The question is which of 13 crystals of three elements has a minimum direct gap of 2.57 eV, within 0.20 eV. I calculated the minimum direct gap for one candidate at a time, with HSE06 in VASP 6.6.1. The crystal structures had been relaxed beforehand with LDA, a different method from the one used here.

Each candidate's mean atomic mass is already available. I list them below.

\begin{tabular}{lrr}
\hline
candidate & structure & mean atomic mass (u) \\
\hline
Cd4SeS3 & P3m1 & 78.1 \\
In2CS & P3m1 & 68.4 \\
LiZnN & half-Heusler & 28.8 \\
Sc3InN4 & Pm-3m & 38.2 \\
HfTiO4 & Pc & 48.4 \\
Ge2SiN4 & Pm & 32.8 \\
ZnCdTe2 & P-4m2 & 108.2 \\
Cd5Hg3Te8 & Pm & 136.5 \\
Li8TiO6 & P6\_3cm & 13.3 \\
PbTiO3 & cubic perovskite & 60.6 \\
ZnCdSe2 & P-4m2 & 83.9 \\
K2BrCl & R-3m & 48.4 \\
KNO3 & Pnma & 20.2 \\
\hline
\end{tabular}

Earlier results tell us something about crystals of three elements. When the mean atomic mass is higher, the minimum direct gap is mostly smaller. I relied on that.

1. The first candidate is Li8TiO6. Its minimum direct gap comes out as 6.12 eV.
2. The value is too high. Next came Cd4SeS3, with a higher mean atomic mass of 78.1 u. That gives 1.97 eV.
3. The last two results, on a straight line, reach the target at a mean atomic mass near 68.7 u. Among the candidates left, In2CS is nearest with 68.4 u. It comes out at 0.56 eV.
4. In2CS took the result further from the target. That shows the mean atomic mass is only a rough guide. Being below the target, the result calls for a lower mean atomic mass. The next candidate, Ge2SiN4 at 32.8 u, gives 4.76 eV.
5. The result is above the target. I moved to a crystal with a higher mean atomic mass, PbTiO3 with 60.6 u. It comes out at 2.68 eV.

That matches the target of 2.57 eV. The search ends with this crystal, after five runs.